The aim here is to find the biaxial strain in the (10-10) plane at which Co2NiRuSi8 (R3m) has a mean nearest-neighbour distance of 2.2982 Å, give or take 0.0020 Å. Each run uses PBE in VASP 6.6.1. The available settings are limited to -2, -1, 0, +1 and +2 %.

The search opens with a run at 0 %. The result is 2.3167 Å. The current value is too high. It is known that stretching a crystal usually moves its atoms apart, so -1 % is the sensible next setting. It gives 2.3074 Å. Using a straight line through the two latest runs, the estimate is about -2.0 %. The nearest setting available is -2 %. Result: 2.2989 Å. This result is within tolerance, and the search is done.